The search covers 14 crystals that contain zirconium and stops at one whose shear modulus is 84.85 GPa, within 5.00 GPa. Calculations use PET-OMat-S in UPET, one candidate per run. The table below collects the mean nearest-neighbour distance of all candidates, as obtained in earlier calculations.

```json
[
  {"candidate": "ZrFe2Sn2", "structure": "I4/mmm", "mean nearest-neighbour distance (Å)": 2.7113},
  {"candidate": "ZrNiSi4", "structure": "R-3m", "mean nearest-neighbour distance (Å)": 2.3996},
  {"candidate": "ZrMnSi2", "structure": "Pmn2_1", "mean nearest-neighbour distance (Å)": 2.4788},
  {"candidate": "MgZrHg6", "structure": "P-6m2", "mean nearest-neighbour distance (Å)": 3.0470},
  {"candidate": "Zr2Hf2CN3", "structure": "Cm", "mean nearest-neighbour distance (Å)": 2.2707},
  {"candidate": "Zr2TaCo2Si3", "structure": "Cmc2_1", "mean nearest-neighbour distance (Å)": 2.4318},
  {"candidate": "ZrHfAlAsTe2", "structure": "P-4m2", "mean nearest-neighbour distance (Å)": 2.8677},
  {"candidate": "ZrV2CN2", "structure": "Imm2", "mean nearest-neighbour distance (Å)": 2.0699},
  {"candidate": "ZrNiGe", "structure": "P6_3mc", "mean nearest-neighbour distance (Å)": 2.5193},
  {"candidate": "Zr4Fe3Mo5", "structure": "C2/m", "mean nearest-neighbour distance (Å)": 2.7089},
  {"candidate": "ZrNb7N8", "structure": "P2/m", "mean nearest-neighbour distance (Å)": 2.1966},
  {"candidate": "Zr2CrCN2", "structure": "P-3m1", "mean nearest-neighbour distance (Å)": 2.2199},
  {"candidate": "Zr5Si2C3", "structure": "R-3m", "mean nearest-neighbour distance (Å)": 2.4132},
  {"candidate": "Zr3C2N", "structure": "P-31m", "mean nearest-neighbour distance (Å)": 2.3311}
]
```

Earlier results for crystals that contain zirconium show that those with a larger mean nearest-neighbour distance mostly have a lower shear modulus. The search uses this to choose the next candidate.

First calculated is Zr4Fe3Mo5. Its shear modulus comes out as 44.91 GPa.

With the value too low, ZrMnSi2 follows, with a smaller mean nearest-neighbour distance of 2.4788 Å. It yields 81.57 GPa.

This crystal is the one that was looked for, and the search ends after two runs.